## Searching over the pressure for a wanted volume per atom of RbCl (rock salt)

This search concerns RbCl (rock salt). We want its volume per atom to come to 29.961 Å³, within 0.400 Å³, by choosing the pressure. Each setting is calculated with PBE in CP2K. The runs are limited to 0, 1.5, 3, 4.5 and 6 GPa.

The first run is at 1.5 GPa. It gives 34.743 Å³. Our value is too high. It is known that pressure lowers the volume per atom. This points to 3 GPa as the next setting. With 3 GPa, the value is 32.686 Å³. The last two runs give a linear estimate of about 5.0 GPa. The nearest available setting is 4.5 GPa. There we get 31.148 Å³. By a straight line through the last two points, the target lies at about 5.7 GPa. We run at 6 GPa, the nearest setting. This gives 29.924 Å³. The result agrees with 29.961 Å³ within the tolerance. The search ends after four runs.